We seek the share of S replaced by Se for which the mean nearest-neighbour distance of BaS (rock salt) equals 3.251 Å within 0.005 Å. The calculations are done with PBEsol using Quantum ESPRESSO. Only the settings 0, 25, 50, 75 and 100 % were available for the runs.

The starting point is 25 %. It gives 3.200 Å. The result is below the target. With only one point, the direction is unknown. A run at 0 % gives 3.171 Å.

The last two runs suggest, on a straight line, a setting of about 69 %. The closest available choice is 75 %, which gives 3.254 Å. The result falls within the tolerance. In total, the search took three runs.